The question here is which of 9 crystals that contain sulfur has a minimum direct gap of 7.48 eV, to within 0.10 eV. We calculate the minimum direct gap for one candidate at a time with r2SCAN in the unnamed code.

We already have the mean nearest-neighbour distances of all the candidates from earlier work:

| candidate | mean nearest-neighbour distance (Å) |
|---|---|
| ZnCd3S4 (P-43m) | 2.42 |
| Ga2In2Te5S (Cm) | 2.60 |
| CaSO4 (Cmcm) | 1.62 |
| ZnBeS2 (Pmc2_1) | 2.17 |
| Mg3Hg3SeS5 (P3m1) | 2.50 |
| In4Te5S (Cm) | 2.68 |
| Cd3HgS4 (P3m1) | 2.55 |
| La4TeSO4 (Cmmm) | 2.60 |
| Pb2SO5 (C2/m) | 1.79 |

In earlier work on crystals that contain sulfur, the minimum direct gap has generally been smaller where the mean nearest-neighbour distance is larger, so we pick candidates with that in mind. We start with Cd3HgS4, which gives 0.95 eV. This is below the target, so we move to a crystal with a smaller mean nearest-neighbour distance, namely CaSO4 (1.62 Å), which gives 7.42 eV. This is the crystal we were looking for, so the search ends here.